Calculations with PBEsol in VASP 6.6.1 are performed on one candidate at a time to find which of 10 crystals that contain gallium has a formation energy of -2.1055 eV/atom, within 0.0600 eV/atom. Earlier calculations provide the mean nearest-neighbour distance for each candidate, as summarized below.

| candidate | structure | mean nearest-neighbour distance (Å) |
|---|---|---|
| Ga5Sb3As2 | R3m | 2.538 |
| AlGaS3 | R-3 | 2.372 |
| LiGaNiCl6 | P-31c | 2.391 |
| AlGaIn2O6 | P-3m1 | 1.964 |
| GaAlP2 | Pmc2_1 | 2.357 |
| Ga5GeSn2 | P3m1 | 2.609 |
| GaInBiSb | R3m | 2.754 |
| TiGa3N4 | Pm-3m | 2.127 |
| GaAgSn2O6 | R3 | 2.043 |
| AlGaIn2Sb2As2 | Pmm2 | 2.579 |

Earlier results for crystals that contain gallium show that those with a larger mean nearest-neighbour distance mostly have a higher formation energy. This trend was used to guide the choice of candidates. The first candidate is AlGaIn2Sb2As2, for which a formation energy of -0.1518 eV/atom is obtained. The value is too high, and AlGaIn2O6, having a smaller mean nearest-neighbour distance of 1.964 Å, is therefore examined. It gives -2.1007 eV/atom. This crystal meets the target within the tolerance and is thus the one being looked for.